The aim was to find, among 8 crystals that contain magnesium, a crystal whose mean nearest-neighbour distance equals 2.090 Å to within 0.020 Å. Each candidate was calculated in turn using PBEsol+D3(BJ) in Quantum ESPRESSO.

The candidates and their known mean atomic masses are listed in the table below.

\begin{tabular}{lrr}
\hline
candidate & structure & mean atomic mass (u) \\
\hline
Mg3As2 & Pn-3m & 44.6 \\
Mg3ZnS4 & Pm-3m & 33.3 \\
MgO & rock salt & 20.2 \\
Mg3ZnSe4 & Pm-3m & 56.8 \\
Mg4SiGeO8 & P3m1 & 23.3 \\
Mg3SbAs & Cmme & 53.9 \\
Mg3ZnO4 & Pm-3m & 25.3 \\
Mg4Te3Se & Pmm2 & 69.9 \\
\hline
\end{tabular}

Earlier data for crystals that contain magnesium suggest that the mean atomic mass and the mean nearest-neighbour distance vary together: where the mean atomic mass is higher, the mean nearest-neighbour distance is mostly larger as well. The choice of candidates followed this pattern.

Mg4SiGeO8 was calculated first, with a mean nearest-neighbour distance of 1.800 Å. To raise the value, a candidate with a higher mean atomic mass was selected. Mg3ZnS4, with 33.3 u, gave 2.539 Å. A linear estimate based on the two latest results puts the target near a mean atomic mass of 27.2 u. The nearest remaining candidate is Mg3ZnO4, with 25.3 u, which yielded 2.096 Å. As the value lies within the tolerance, this is the crystal sought, found after three runs.